Searching crystals of space group P4/nmm for a target maximum zone-centre phonon frequency without LO shift

Here we go through 9 crystals of space group P4/nmm, calculating the maximum zone-centre phonon frequency without LO shift of one at a time with PET-OMAD-S in UPET 0.3.1, until one reaches 254.74 cm⁻¹ within 3.00 cm⁻¹.

For guidance, the table below gives the known mean atomic mass of each candidate.

| candidate | mean atomic mass (u) |
|---|---|
| SrClF | 47 |
| PbBrF | 102 |
| LiAl2Cd2 | 57 |
| PbIF | 118 |
| SrMgSi | 47 |
| PbClF | 87 |
| VWN | 83 |
| RbCdSb | 107 |
| HfSiSe | 95 |

Earlier work on crystals of space group P4/nmm shows that their maximum zone-centre phonon frequencies without LO shift mostly fall as their mean atomic masses grow, so the mean atomic mass of a candidate is a fair guide to its maximum zone-centre phonon frequency without LO shift.

For LiAl2Cd2, the first candidate, the maximum zone-centre phonon frequency without LO shift is 325.80 cm⁻¹. Too high, so we pick a higher mean atomic mass. For VWN, with 83 u, we get 574.90 cm⁻¹. With VWN, we moved away from the target, which the rule of thumb did not predict. The mean atomic mass alone does not decide the outcome. The search continues. We need a lower value, so we choose PbIF with its higher mean atomic mass of 118 u. It gives 252.89 cm⁻¹. This is the crystal we were after, which ends the search after three runs.